The density of crystals of 5 elements and the choice of a candidate

Here the task is to find, among 9 crystals of 5 elements, a crystal with a density of 3.141 g/cm³, within 0.100 g/cm³. The density is calculated in SIESTA with vdW-DF, candidate by candidate.

Below, each candidate is listed with its mean atomic mass, which is already known.

| candidate | mean atomic mass (u) |
|---|---|
| KPH2SO3 (Cm) | 19.02 |
| CsRbK2I2Br2 (I-4m2) | 88.77 |
| BaTiSnPbO6 (Imm2) | 60.71 |
| Ba2SrHfTi2O9 (Cmmm) | 52.03 |
| RbKBrNO8 (I-4m2) | 28.87 |
| CsKBrNO8 (I-4m2) | 32.83 |
| Ba2SrZrTi2O9 (Cmmm) | 46.22 |
| Ba2SrTi2SnO9 (Cmmm) | 48.05 |
| CsRb2KI2Br2 (I-4m2) | 94.57 |

Since earlier results for crystals of 5 elements mostly pair a higher mean atomic mass with a higher density, the candidates are chosen accordingly.

For BaTiSnPbO6, the first candidate, the calculated density is 6.349 g/cm³. Since the value is too high, KPH2SO3 is chosen next for its lower mean atomic mass of 19.02 u. It yields 2.102 g/cm³. The last two results, joined by a straight line, point to a mean atomic mass of about 29.22 u. The next candidate is RbKBrNO8, whose mean atomic mass of 28.87 u comes closest, and it gives 2.851 g/cm³. A straight line through the last two results suggests a mean atomic mass near 32.68 u. CsKBrNO8, at 32.83 u, is the nearest remaining candidate and yields 3.077 g/cm³. The value matches 3.141 g/cm³ within the tolerance, so this is the crystal sought.